Target: a volume per atom of 8.01 Å³, within 0.01 Å³, for LiCoO2 (R-3m). Setting varied: share of Co replaced by Al. Method: PBEsol in VASP. The accessible settings are limited to 0, 33.3, 66.7 and 100 %.

Run one, at 100 %: 8.05 Å³. The opening run, at an extreme setting, gave too high a value. That leaves settings on a single side. Next is 33.3 %, with a result of 7.93 Å³.

A straight line through the last two runs reaches the target at about 78 %. The nearest available setting, 66.7 %, gives 7.98 Å³. The settings 66.7 % and 100 % are neighbours, and the target of 8.01 Å³ falls between their results. Neither is within tolerance. The best available is 66.7 %, with 7.98 Å³. Interpolation between the two suggests about 81 %.